**Mean nearest-neighbour distance of Sc3In2N5 (C2/m) versus thickness of a film with (100) faces: search for a target value**

Target: a mean nearest-neighbour distance of 2.1986 Å for Sc3In2N5 (C2/m), within 0.0040 Å. The thickness of a film with (100) faces is varied, and each run is calculated with PBE in VASP. Calculations are available only at 4.7, 9.3, 14 and 18.7 Å.

At 4.7 Å, the first run yields 2.1429 Å. With the value of the first run too low at the extreme setting, the search can proceed in one direction only. It continues with 9.3 Å, giving 2.1724 Å. Continuing in the same direction, a run at 14 Å gives 2.1993 Å. This satisfies the target within tolerance, and the search ends.